Calculations with PET-OMAD-S, performed in UPET 0.3.1, are used to find the biaxial strain in the (001) plane at which Si7Sn5 (Cm) has a density of 4.19 g/cm³, allowing a deviation of 0.01 g/cm³. Calculations are available only at the settings -1, 0, +1 and +2 %.

At 0 %, the first calculation yields 4.30 g/cm³. It is established that stretching a crystal usually lowers its density. Since the value so far is too high, the search moved to +2 %, where the calculation gave 4.19 g/cm³. At +2 %, the value of 4.19 g/cm³ lies within the tolerance, so +2 % is the answer. In total, two runs were needed.